Suppose we need a crystal with a lattice parameter a of 8.2245 Å, within 0.0200 Å, from a set of 11 crystals of space group Fm-3m that contain oxygen. Calculations with SevenNet-l3i5 in SevenNet are done for one candidate after another.

The following table gives the known mean atomic mass for every candidate.

```
candidate  mean atomic mass (u)
ZrHfZn2O6                  49.6
CaTi2GeO6                  30.4
CaAsO3                     32.6
LaLuAl2O6                  46.4
Ca2NbAlO6                  29.6
Sr2MgWO6                   47.9
La2ScGaO6                  48.8
SrPb2TeO6                  72.6
Ba2HfTiO6                  59.7
FePb2TeO6                  69.4
Sr2ZrTiO6                  41.0
```

For crystals of space group Fm-3m that contain oxygen, a higher mean atomic mass mostly goes with a larger lattice parameter a, as earlier results show. We use this to choose among the candidates. Starting with CaAsO3, we obtain 7.8236 Å. The value lies below the target, so the next candidate should have a higher mean atomic mass. We choose La2ScGaO6 (48.8 u) and obtain 7.9742 Å. Since the result is too low, we move to Ba2HfTiO6, whose mean atomic mass of 59.7 u is higher. Its result is 8.2337 Å. This is the crystal that was sought, so the search ends here.